# Finding the biaxial strain in the (001) plane that gives CuPd (CsCl type) the wanted maximum zone-centre phonon frequency without LO shift

The task here is to find the biaxial strain in the (001) plane at which CuPd (CsCl type) has a maximum zone-centre phonon frequency without LO shift of 235.87 cm⁻¹, allowing 1.00 cm⁻¹ either way. The calculations use AM05 in SIESTA 5.4.2. For this question, I am limited to -2, -1, 0, +1 and +2 %.

A run at 0 % comes first, and it yields 233.40 cm⁻¹. The value so far is too low, but I do not yet know which way to go. A second run at −2 % gives 240.66 cm⁻¹.

The linear estimate from the last two runs puts the target at about −0.7 %. The nearest setting I can use is −1 %, and there I get 236.50 cm⁻¹. This is within the tolerance, so the search ends here.